We search 15 crystals with the Heusler structure for a minimum optical phonon frequency of 76.13 cm⁻¹, within 5.00 cm⁻¹, calculating one candidate after another with PET-OMat-S in UPET 0.3.1. Earlier calculations give the bulk modulus of each candidate. The table below lists them.

| candidate | bulk modulus (GPa) |
|---|---|
| Ti2CuMo | 144.4 |
| FeCo2Sn | 154.9 |
| HfV2Si | 143.0 |
| MgInAg2 | 69.3 |
| VAlFe2 | 215.5 |
| TiGa2Ag | 87.7 |
| AlCo2Ru | 186.5 |
| Cr2GaCo | 158.4 |
| Ta2CoMo | 201.2 |
| NaLi2As | 33.4 |
| MnNi2Sb | 130.1 |
| NbWMo2 | 244.7 |
| Ti2CrPt | 182.2 |
| Al2CoRu | 184.7 |
| Eu2AlHg | 34.2 |

Earlier results for crystals with the Heusler structure show that those with a higher bulk modulus mostly have a higher minimum optical phonon frequency. We use this to choose the next candidate.

For MnNi2Sb, the first candidate, the minimum optical phonon frequency is 124.40 cm⁻¹.

Too high. We move to a lower bulk modulus and take MgInAg2, with 69.3 GPa, which gives 78.72 cm⁻¹.

That matches the target 76.13 cm⁻¹ within the tolerance, so this is the crystal we wanted.